A screen of crystals that contain gallium for a given minimum direct gap

The task is to find a crystal with a minimum direct gap of 2.118 eV, within 0.200 eV. There are 14 crystals that contain gallium to choose from. We calculate them one by one with HSE06 in the unnamed code. We did not relax the structures again. They had been relaxed with LDA before.

Each candidate's mean atomic mass is known in advance. It is listed below.

| candidate | mean atomic mass (u) |
|---|---|
| AlGa4In3Sb8 (R3m) | 101.53 |
| Al2GaP3 (P3m1) | 36.10 |
| ScGaO3 (R-3) | 32.54 |
| GaCuTeSe (I2_12_12_1) | 84.96 |
| GaAlN2 (Cm) | 31.18 |
| Ga2O3 (C2/m) | 37.49 |
| AlGa4In3As8 (R3m) | 78.11 |
| Ga2AsP (P3m1) | 61.34 |
| GaIn3SbP3 (R3m) | 78.61 |
| LiGaO2 (P6_3/mmc) | 27.17 |
| GaAlSb2 (Cm) | 85.06 |
| Ga2In3As2P3 (Imm2) | 72.67 |
| GaAlAs2 (P-4m2) | 61.64 |
| ScAlGaInO6 (R3) | 35.25 |

The mean atomic mass helps us here. In earlier results for crystals that contain gallium, crystals with a higher mean atomic mass mostly had a smaller minimum direct gap.

1. First we calculate Al2GaP3. Its minimum direct gap is 3.157 eV.
2. This is too high. So we pick a crystal with a higher mean atomic mass: Ga2AsP, with 61.34 u. It gives 2.009 eV.

This crystal meets the target of 2.118 eV. The search ends after two runs.